## A crystal with a set mean nearest-neighbour distance, sought among crystals that contain cobalt

A search is made among 14 crystals that contain cobalt for a mean nearest-neighbour distance of 2.63 Å, within 0.02 Å. One candidate at a time is calculated, with r2SCAN in VASP.

For guidance, the already known mean atomic mass of every candidate is tabulated below.

```
candidate         structure  mean atomic mass (u)
Ca2CoO3                Immm                 31.18
CoIrMo2                P3m1                110.76
CoNiIrRuSi8            P2/m                 52.97
CoCu2SiS4             I-42m                 42.79
CoNi4Pt2RuSi8            Cm                 63.10
CoNi2Pt12              I4/m                167.82
CoNi4Si10            I4/mmm                 38.30
VCoSi          half-Heusler                 45.99
FeCoNi3Pd3             P4mm                 76.26
CaCo2S4              spinel                 40.88
NbCo2Ir              P4/mmm                100.75
Fe2Co2Pd                R3m                 67.20
CoNi2Ir3Si3            P3m1                 93.03
Co2Pt3Si10           I4/mmm                 65.60
```

Earlier results for crystals that contain cobalt show that those with a higher mean atomic mass mostly have a larger mean nearest-neighbour distance. This was used to guide the choice.

A first calculation, for CoNi4Pt2RuSi8, gives 2.32 Å. Below target, so the next candidate has a higher mean atomic mass: NbCo2Ir at 100.75 u, giving 2.63 Å. The crystal sought has been found.